A minimum direct gap of 0.48 eV, within 0.01 eV, was sought for ZnCd3Se3S (Pm) by varying the biaxial strain in the (001) plane. All runs were performed with PBE in GPAW. Results can be obtained at 0, +0.8, +1.6 and +2.4 %, and at no other settings.

The calculation at 0 %, the first of the series, gave 0.66 eV. Since the first run, at the outermost setting, gave too high a value, only one direction was left open. Accordingly, +0.8 % was examined next, and 0.61 eV was obtained. A straight line through the last two runs reaches the target at about +2.88 %. The nearest available setting, +2.4 %, gave 0.48 eV. The target of 0.48 eV was thus met within the tolerance, and no further runs were made.